This search looks for the biaxial strain in the (001) plane at which the lattice thermal conductivity at 300 K of ZnSnP2 (I-42d) comes to 34.7 W/(m K), within 0.3 W/(m K). Each run uses PET-OMat-S+D3(BJ) in UPET. Only the values -1, 0, +1 and +2 % can be sampled in the calculations.

A first run at 0 % yields 39.5 W/(m K). The result is above the target. A single run cannot show the direction, so the next run is at +1 %. It gives 37.4 W/(m K). A straight line through the last two runs reaches the target at about +2.3 %. The nearest available setting is +2 %, which gives 34.8 W/(m K). This is within the tolerance of the target. The search ends here.

The runs are collected in the table that follows, in the order they were carried out.

| strain (%) | lattice thermal conductivity at 300 K (W/(m K)) |
|---|---|
| 0 | 39.5 |
| 1 | 37.4 |
| 2 | 34.8 |